The aim was to find the biaxial strain in the (001) plane that brings the volume per atom of GeO2 (rutile) to 9.90 Å³, within 0.03 Å³. The calculations used PBE in VASP 6.6.1. Only the settings -2, -1, 0, +1 and +2 % can be computed.

The first run, at 0 %, gave 9.75 Å³.
So far the result is too low. It is known that stretching a crystal usually gives it more volume. The search therefore moves to +2 %. There the value is 10.04 Å³.
The last two runs define a straight line that meets the target at roughly +1.0 %. The nearest setting we could use was +1 %, and it gave 9.89 Å³.
This meets the tolerance. In total, the search required three runs.

The runs described in this section are listed below in the order of execution.

| strain (%) | volume per atom (Å³) |
|---|---|
| 0 | 9.75 |
| 2 | 10.04 |
| 1 | 9.89 |